The search covers 11 crystals that contain boron. For each candidate, UPET calculates the density with PET-MAD-S 1.6. The target is 3.48 g/cm³, with a tolerance of 0.10 g/cm³.

The search uses the known mean atomic mass of each candidate, given below.

| candidate | mean atomic mass (u) |
|---|---|
| Sc2AlGaB2N6 (Cm) | 24.4 |
| LuB6 (Pm-3m) | 34.3 |
| Ba2Zr6BCl17 (I4/m) | 55.2 |
| LiBC5 (Amm2) | 11.1 |
| Y2In3BN6 (Cm) | 51.4 |
| Al2Ga2B3As7 (I-4m2) | 53.6 |
| ScBN2 (P3m1) | 20.9 |
| ScGaBN3 (P3m1) | 27.9 |
| ZnHgSi2B4C2 (Pm) | 38.9 |
| Sc3Al2BN6 (Amm2) | 23.6 |
| CuPdIr2B2 (Cc) | 96.0 |

Earlier results cover crystals that contain boron. They show that a higher mean atomic mass mostly comes with a higher density. The workflow uses this to pick candidates.

Y2In3BN6 is calculated first. It gives 5.86 g/cm³. The target is lower than this result. The next choice is LuB6, whose mean atomic mass is lower, at 34.3 u. It gives 5.96 g/cm³. The result for LuB6 does not follow the rule of thumb. It lies further from the target. Other factors besides the mean atomic mass matter. Since the value is too high, the next crystal needs a lower mean atomic mass. LiBC5 has a mean atomic mass of 11.1 u. Its calculated value is 2.09 g/cm³. The linear estimate through the last two points is a mean atomic mass of about 19.4 u. No remaining candidate matches it exactly. ScBN2 is nearest, at 20.9 u, and gives 3.37 g/cm³. A straight line through the last two results puts the target at a mean atomic mass of about 21.7 u. Among the remaining candidates, Sc3Al2BN6 comes nearest, at 23.6 u. It gives 3.51 g/cm³. The target of 3.48 g/cm³ is met by this crystal. The search stops after five runs.